Looking through crystals that contain arsenic for a given minimum direct gap

The task here is to find, among 9 crystals that contain arsenic, a crystal whose minimum direct gap is 6.585 eV within 0.200 eV. Each candidate is calculated in turn with GLLB-SC in GPAW. These calculations start from structures relaxed with r2SCAN+D3(BJ), not with the method used for the properties themselves.

For every candidate we already know the mean atomic mass, as given in the following table.

| candidate | structure | mean atomic mass (u) |
|---|---|---|
| AsSI | Pnma | 78 |
| Hg3AsSe3SI | P6_3mc | 119 |
| AsI3 | R-3 | 114 |
| AsF5 | P6_3/mmc | 28 |
| SbAsI6 | R3 | 120 |
| AlBAs2 | Pmm2 | 47 |
| As2O3 | Fd-3m | 40 |
| AsCl3 | P2_12_12_1 | 45 |
| AsPO4 | Pnma | 28 |

To guide the choice, we rely on earlier results for crystals that contain arsenic: in these, a higher mean atomic mass is mostly found together with a smaller minimum direct gap.

The first candidate is AsSI. Its minimum direct gap is 2.543 eV. This is too low, so the next candidate should have a lower mean atomic mass. We take AsF5, with a mean atomic mass of 28 u, and obtain 8.720 eV. A straight line through the last two results puts the target at a mean atomic mass of about 45 u. Of the candidates left, AsCl3 comes nearest, at 45 u, and it gives 6.246 eV. From a straight line through the two latest results, the target should be near a mean atomic mass of 43 u. The nearest candidate left is As2O3, at 40 u, with a result of 6.623 eV. With this value inside the tolerance, the search is complete after four runs, and this crystal is the one sought.